The aim is to find which of 15 crystals of the CsCl type has a longitudinal speed of sound of 4.565 km/s, within 0.100 km/s. The longitudinal speed of sound is calculated with PET-OMat-S in UPET, one candidate at a time.

The candidates, with their known mean atomic mass:

```
candidate,mean atomic mass (u)
ZrCu,77.4
TiCu,55.7
InNi,86.8
HfCu,121.0
ScRh,73.9
NbW,138.4
LuRu,138.0
MnCo,56.9
AlRh,64.9
ZrNi,75.0
MnRu,78.0
TiOs,119.0
ScAg,76.4
ScCd,78.7
CaTl,122.2
```

In crystals of the CsCl type, earlier results link a higher mean atomic mass mostly to a lower longitudinal speed of sound. This trend guides which candidate comes next.

The longitudinal speed of sound of TiCu, the first candidate, comes out as 5.206 km/s. The value is above the target. A candidate with a higher mean atomic mass, ScRh at 73.9 u, gives 5.546 km/s. With ScRh, the result moved away from the target despite its mean atomic mass. The mean atomic mass is thus only a partial guide, and the search proceeds. To lower the result, InNi is chosen for its higher mean atomic mass of 86.8 u. It gives 4.224 km/s. By a straight line through the two latest results, the target lies near a mean atomic mass of 83.5 u. ScCd, at 78.7 u, is nearest and gives 4.308 km/s. Too low, so we move to a lower mean atomic mass: ZrNi, with 75.0 u, gives 4.565 km/s. This lies within tolerance, so this crystal is the one sought.